The aim is to find the strain along [11-20] under uniaxial stress at which MgSnAs2 (R3m) has a transverse strain of -0.5 % (tolerance 0.1 %). Calculations were run with PET-MAD-S 1.6 in UPET 0.3.1. The available settings are limited to -1.5, -0.75, +0.75 and +1.5 %.

A first calculation at -0.75 % returns 0.2 %. The value so far is too high. Since a crystal that is stretched in one direction usually shrinks across it, the next run used +1.5 %, which gave -0.5 %. The result falls within the tolerance, which completes the search.